Among 15 crystals of two elements, I want one whose minimum direct gap is 6.90 eV, within 0.40 eV. I run G0W0@HSE06 in VASP 6.6.1, one candidate after another. The structures were relaxed beforehand with HSE06+D3. The mean atomic mass is known in advance for all candidates:

```
candidate	structure	mean atomic mass (u)
SF6	Im-3m	20.86
InSe	R3m	96.90
Sb2Te3	R-3m	125.26
CS2	Pbcn	25.38
HgI	I4/mmm	163.75
HfSe2	CdI2 type	112.14
MoSe2	P6_3/mmc	84.63
HgCl	I4/mmm	118.02
CO2	Pbcn	14.67
Se2C	Pbcn	56.65
GeCl3	R-3	44.75
InSe	P-6m2	96.90
Te2C	Pbcn	89.07
HgF	I4/mmm	109.79
GaS	P6_3/mmc	50.89
```

Earlier results for crystals of two elements show that those with a higher mean atomic mass mostly have a smaller minimum direct gap. I use this to choose candidates.

1. I begin with Te2C and get a minimum direct gap of 2.49 eV.
2. Below target. The next choice is GeCl3, with a lower mean atomic mass of 44.75 u, giving 7.06 eV.

That matches 6.90 eV, so the search ends here.